Finding the pressure that gives ZrTiPb2O6 (P4/mmm) a target volume per atom

Using LDA in SIESTA, we looked for the pressure at which the volume per atom of ZrTiPb2O6 (P4/mmm) equals 12.750 Å³ to within 0.030 Å³. Because runs can only be done at 0, 2.5, 5 and 7.5 GPa, the question has to be settled at one of these settings.

The first run, at 2.5 GPa, gives 12.650 Å³. Our current value is too low. Physics points the way here: pressure lowers the volume per atom. Following that, we moved to 0 GPa and obtained 12.809 Å³. We have to stop here without a match. The settings 0 GPa and 2.5 GPa sit next to each other, and their results bracket the target of 12.750 Å³, but both miss it by more than the tolerance allows. The better one is 0 GPa, at 12.809 Å³, and a straight line between them crosses the target near 0.9 GPa.